There are 10 crystals that contain oxygen to choose from, and the goal is a transverse speed of sound of 4.2 km/s within 0.1 km/s. Candidates are calculated in turn with r2SCAN in VASP 6.6.1.

For each candidate, the volume per atom from earlier calculations is as follows.

```
candidate         structure  volume per atom (Å³)
SnO               rock salt                  16.2
BaFeO3     cubic perovskite                  12.2
TiSnO3                 P4mm                  13.2
Si3GeO8                Cmmm                   8.2
CdO               rock salt                  13.2
GeSnO4                 Pmmm                  10.8
SnO2               I4_1/amd                  13.6
Sr2YFeO6              Fm-3m                  13.0
Ba2YTaO6              Fm-3m                  15.2
Ba2BiAsO6             Fm-3m                  14.5
```

The choice follows a trend seen in earlier results for crystals that contain oxygen: those with a larger volume per atom mostly have a lower transverse speed of sound. The first candidate is Ba2BiAsO6, with a transverse speed of sound of 3.1 km/s. The result is below the target, so I moved to a crystal with a smaller volume per atom, namely BaFeO3 at 12.2 Å³. It gives 3.8 km/s. A straight line through the last two results puts the target at a volume per atom of about 10.9 Å³. Of the remaining candidates, GeSnO4 comes closest with 10.8 Å³, and it gives 4.2 km/s. That matches the target within the tolerance, so the search stops with this crystal.